Which of 13 crystals of space group R-3m has a minimum direct gap of 0.47 eV, within 0.10 eV? Candidates are calculated one by one with PBE+D3(BJ) in the unnamed plane-wave code.

Candidates and their formation energy, from earlier calculations:

```
candidate  formation energy (eV/atom)
Sb2S3                          -0.348
Bi2TeSe2                       -0.315
HgPbI4                         -0.729
NiO2                           -0.681
CdCl2                          -1.210
MgCl2                          -2.014
Ta2Mo2O11                      -2.376
ZnPbI4                         -0.817
Nb2Mo2O11                      -2.270
Bi3SbTe6                       -0.205
Bi3SbS6                        -0.450
V2Mo2O11                       -1.995
PbI2                           -0.938
```

In earlier results on crystals of space group R-3m, formation energies and minimum direct gaps mostly move in opposite directions: a higher formation energy, a smaller minimum direct gap. That guides the choice.

A first run on PbI2 returns a minimum direct gap of 2.21 eV. To bring the value down, the next candidate has a higher formation energy: Bi3SbTe6 (-0.205 eV/atom). It returns 0.16 eV. Linear estimate from the last two results: a formation energy near -0.316 eV/atom. Of the remaining candidates, Bi2TeSe2, at -0.315 eV/atom, comes nearest. Result: 0.54 eV. That matches 0.47 eV within the tolerance, so this is the crystal.